### Screening crystals that contain gallium for a target band gap

Among 11 crystals that contain gallium, one was sought whose band gap came to 2.5 eV, to within 0.2 eV. The candidates were calculated one by one with PBE0@PBE, using GPAW 26.7.0. The atomic positions and cells had been relaxed with PBE before the present calculations were made. The mean atomic mass of each candidate was already known and is listed in the following table.

```
candidate     structure  mean atomic mass (u)
YGa3O6               R3                 39.41
AlGa4As5            I-4                 68.05
Al3GaO6              Cm                 24.67
AlGaO3              R3c                 28.94
Ga2InN3              R3                 49.38
Al2GaBN4           P3m1                 23.82
AlGaWO6         P-42_1m                 41.84
GaInAsP            P3m1                 72.61
Ga3As2P            P3m1                 65.00
Mg2Al2GaInO8         Pm                 29.65
AlGa5N6            P31m                 38.30
```

The selection was guided by earlier results for crystals that contain gallium, in which the band gap was mostly smaller where the mean atomic mass was higher. A first calculation, for AlGa4As5, gave a band gap of 1.7 eV. The value lay below the target. The next candidate therefore had a lower mean atomic mass: Ga3As2P, with 65.00 u, which gave 2.0 eV. The result fell short of the target, and a candidate with a lower mean atomic mass was chosen, Ga2InN3 at 49.38 u. This gave 2.4 eV. With this, the crystal in question had been found, and the search concluded.